**Choosing among crystals that contain tellurium by band gap**

In this exercise, the band gap of 13 crystals that contain tellurium is calculated one candidate at a time, using G0W0@PBE in ABINIT, until one comes within 0.1 eV of 1.0 eV. Each crystal structure was first relaxed with r2SCAN, and the calculations were then performed on the relaxed structures. For every candidate, the mean atomic mass is already known and is given in the following table.

| candidate | mean atomic mass (u) |
|---|---|
| Li2Te (antifluorite) | 47 |
| MgTe (wurtzite) | 76 |
| HgTe (P3_121) | 164 |
| HgTe (P3_221) | 164 |
| CdTe (zinc blende) | 120 |
| CsAu3Te2 (P-3m1) | 163 |
| Rb2Te (antifluorite) | 100 |
| MgPbTeSe (P3m1) | 110 |
| Sn2TeS3 (C2) | 77 |
| K2Te (antifluorite) | 69 |
| MgSnTeSe (P3m1) | 87 |
| ZnTe (zinc blende) | 96 |
| HfSnTe2Se2 (C2) | 118 |

Previous work on crystals that contain tellurium shows that a higher mean atomic mass mostly comes with a smaller band gap, which gives us a sensible order in which to try the candidates.

We start with K2Te. Its band gap is calculated to be 3.7 eV.

Too high. A higher mean atomic mass should help, so CsAu3Te2 is next, with a mean atomic mass of 163 u. It gives 2.7 eV.

This is too high, so the next candidate should have a higher mean atomic mass: HgTe (P3_121), with 164 u. It gives 1.0 eV.

That matches the target of 1.0 eV within the tolerance, and the search is complete after three runs.